Our question is simple to state: what biaxial strain in the (001) plane brings the volume per atom of FePt3 (P4/mmm) to 14.46 Å³, to within 0.01 Å³? Calculations with PBEsol in VASP will tell us. Runs are available at 0, +0.5, +1 and +1.5 % and at no other settings.

We start at 0 % and get 14.29 Å³. It helps to recall that stretching a crystal usually gives it more volume. With the value too low, this points us toward +1 %, which gives 14.40 Å³. A linear estimate from the last two runs points to about +1.55 %. The nearest setting available is +1.5 %, and there the result is 14.46 Å³. We are now close enough to the target of 14.46 Å³, and the search is complete after three runs.

To close this part, the following table gathers all the runs in the order they were carried out.

| strain (%) | volume per atom (Å³) |
|---|---|
| 0 | 14.29 |
| 1 | 14.40 |
| 1.5 | 14.46 |